# Biaxial strain in the (010) plane required for a target mean nearest-neighbour distance in CuSbSe2 (Pnma)

This memo describes a search for the biaxial strain in the (010) plane at which CuSbSe2 (Pnma) has a mean nearest-neighbour distance of 2.4771 Å, within 0.0008 Å. Each run is a calculation with PW91 in SIESTA 5.4.2. Only the settings -3, -2, -1 and 0 % can be used for the calculations.

The search begins at 0 %. The result is 2.4890 Å. So far the result is too high. It is known that stretching a crystal usually moves its atoms apart, and this points to -2 % as the next setting. That run gives 2.4770 Å. The value falls within the tolerance of the target, which completes the search in two runs.